The question is at which biaxial strain in the (10-10) plane the density of TaVN2 (P-6m2) reaches 11.093 g/cm³, within 0.040 g/cm³. Calculations with PBE in VASP answer it. Calculations can be performed at -2.4, -1.2, 0, +1.2 and +2.4 % and at no other setting.

Run 1: +2.4 %. Result: 10.533 g/cm³.

The last result was too low. It follows from physics that stretching a crystal usually lowers its density. The search accordingly proceeds to 0 %. The run gives 10.918 g/cm³.

The last two results define a straight line. It meets the target near −1.1 %. The next run is at −1.2 %, the nearest available setting, and gives 11.114 g/cm³.

This lies within the tolerance. The search ends after three runs.